A wanted maximum zone-centre phonon frequency without LO shift among crystals that contain tin

Question: which of 10 crystals that contain tin reaches a maximum zone-centre phonon frequency without LO shift of 474.2 cm⁻¹, within 10.0 cm⁻¹? Candidates are taken one by one and calculated with PET-OMat-S in UPET.

The mean atomic mass of each candidate is already known and is listed below.

| candidate | structure | mean atomic mass (u) |
|---|---|---|
| CuAg11Sn4 | Amm2 | 107.8 |
| Hg3SnTe2S2 | P4/mmm | 130.0 |
| CdAu2Sn | F-43m | 156.3 |
| CuSn2 | fluorite | 100.3 |
| Cu2PdSn | F-43m | 88.1 |
| WSnS4 | Imma | 71.8 |
| Si5Sn | I-4m2 | 43.2 |
| Ni4Sn2BiSb | I4/mmm | 100.4 |
| V3Mn3Sn2 | P-6m2 | 69.4 |
| Co2CuAg3Sn2 | P-4m2 | 92.8 |

The choice is guided by a trend seen earlier for crystals that contain tin. Those with a higher mean atomic mass mostly show a lower maximum zone-centre phonon frequency without LO shift.

The first candidate is CuAg11Sn4, with a maximum zone-centre phonon frequency without LO shift of 142.5 cm⁻¹. Too low, so a lower mean atomic mass is wanted next. Si5Sn, with 43.2 u, gives 470.3 cm⁻¹. That matches the target 474.2 cm⁻¹ within the tolerance, and the search ends after two runs.